The aim is to identify which of 12 crystals that contain calcium has an effective electron mass of 0.31 mₑ within 0.01 mₑ. Candidates are calculated one after another with PBEsol in VASP. Values of band gap from earlier calculations are given for each candidate in the following table.

| candidate | structure | band gap (eV) |
|---|---|---|
| Ca2SbI | R-3m | 0.991 |
| CaTiO3 | Amm2 | 2.224 |
| Ca2GeO4 | P2_1/c | 3.954 |
| SrCaHfGeO6 | F-43m | 4.536 |
| CaF2 | Pnma | 7.668 |
| CaAg2GeO4 | I-42m | 0.337 |
| CaSiP2 | I-42d | 1.106 |
| BaCa2Sb2 | P-3m1 | 1.091 |
| Ca2MgBi2H4O10 | P-1 | 1.390 |
| CaC2 | I4/mmm | 1.053 |
| Ca2Si | antifluorite | 0.468 |
| Ca2ScTaO6 | Fm-3m | 3.116 |

In earlier results for crystals that contain calcium, the effective electron mass is mostly larger when the band gap is larger. The selection of candidates is based on this.

The first candidate is BaCa2Sb2, for which an effective electron mass of 0.50 mₑ is obtained.

A smaller band gap is sought in the next candidate because the last result lies above the target. This leads to CaAg2GeO4, with 0.337 eV, which gives 0.22 mₑ.

A linear estimate from the last two results places the target near a band gap of 0.579 eV. The closest remaining candidate is Ca2Si, at 0.468 eV, which yields 0.37 mₑ.

The search was concluded without a match after three runs. Based on the results obtained and the rule used to guide the search, the sought crystal is expected to have a band gap between 0.337 eV and 0.468 eV, but none of the untried candidates falls within this range. The closest result was obtained for Ca2Si, with 0.37 mₑ.